We seek the biaxial strain in the (001) plane at which LiCo3O6 (C2/m) has an in-plane stress of 3.68 GPa, to within 0.80 GPa. The in-plane stress is calculated with PBEsol using VASP. Consider only -2, -1, +1 and +2 %, since runs at any other setting are not possible here.

A first calculation at -1 % gives -4.26 GPa.

With the value too low, the next setting is chosen on the side indicated by the fact that more stretching needs more tensile stress. This is +1 %, and the result is 4.01 GPa.

The tolerance is satisfied, and the search is complete.

Interpolated between the runs, the setting for exactly 3.68 GPa is about +0.92 %.